### Exercise: screening crystals that contain tin for a target volume per atom

Problem: which of 17 crystals that contain tin has a volume per atom of 32.2 Å³, within 1.0 Å³? We calculate the volume per atom one candidate at a time, with PBEsol in Quantum ESPRESSO.

The mean atomic mass of each candidate is already known. It is listed below.

```
candidate,mean atomic mass (u)
Sn2SbI (P-6m2),122
ZnSnP2 (I-42d),62
Ge5Sn (P3m1),80
Ca3SnO (Pm-3m),51
SnPbPCl (R3m),98
Ba2SnPbO6 (Fm-3m),70
Mn2SiSn (P-6m2),64
SnC (wurtzite),65
SnSb2O6 (P-31m),51
CsRbSnI6 (F-43m),122
LiAgSnN2 (P-4m2),52
CsSnI3 (cubic perovskite),126
SnS (rock salt),75
GeSn (P-6m2),96
MgSnSb2 (R3m),97
Zn2GeSnO6 (R3),42
Hf3Sn3N8 (R3),72
```

For crystals that contain tin, earlier results link the mean atomic mass to the volume per atom. A higher mean atomic mass mostly comes with a larger volume per atom. The search follows this trend.

Step 1: calculate SnSb2O6. The result is 14.3 Å³.

This is too low. So we choose a crystal with a higher mean atomic mass: GeSn, with 96 u. It gives 28.5 Å³.

A linear estimate from the last two results suggests a mean atomic mass of about 108 u. Among those left, SnPbPCl is nearest, at 98 u. Its result is 26.1 Å³.

With SnPbPCl, the search took a step backwards. The mean atomic mass is evidently not the only influence. We keep searching. We are below the target. We therefore move to a higher mean atomic mass. The candidate Sn2SbI has 122 u and gives 32.6 Å³.

The value matches the target within the tolerance. This crystal is the one sought, found after four runs.